We set out to find which biaxial strain in the (001) plane gives CsLaAl2Ge2 (Pmm2) a volume per atom of 26.9 Å³, within 0.1 Å³, by calculating with SevenNet-0 in SevenNet 0.13.0. Any answer has to come from a short list, since runs are available at -1.2, 0, +1.2 and +2.4 % and nowhere in between.

Starting at 0 %, we obtain 27.3 Å³.

So far the value is too high. Since stretching a crystal usually gives it more volume, the next setting to try is −1.2 %, which gives 27.0 Å³.

That lies within the tolerance, and no further runs are needed.